The target is a maximum zone-centre phonon frequency without LO shift of 864.81 cm⁻¹, within 30.00 cm⁻¹. The candidates are 9 crystals of space group I4_1/a. They are calculated one after the other with SevenNet-l3i5 in SevenNet 0.13.0. The table lists the mean atomic mass of each candidate, which is already known:

```
candidate  mean atomic mass (u)
HfGeO4                     52.5
AuReO4                     74.5
BiAsSe4                   100.0
HfGeS4                     63.2
BiAsS4                     68.7
HfGeSe4                    94.5
KBrO4                      30.5
NbAlO4                     30.6
CaTeO4                     38.6
```

Earlier work on crystals of space group I4_1/a links mean atomic mass to maximum zone-centre phonon frequency without LO shift. A higher mean atomic mass mostly comes with a lower maximum zone-centre phonon frequency without LO shift. The choice of candidates follows this.

1. The search begins with BiAsS4. The result is 336.19 cm⁻¹.
2. Below target. We move to a lower mean atomic mass and calculate KBrO4, at 30.5 u. This gives 856.47 cm⁻¹.

This crystal meets the target. No further candidates are needed.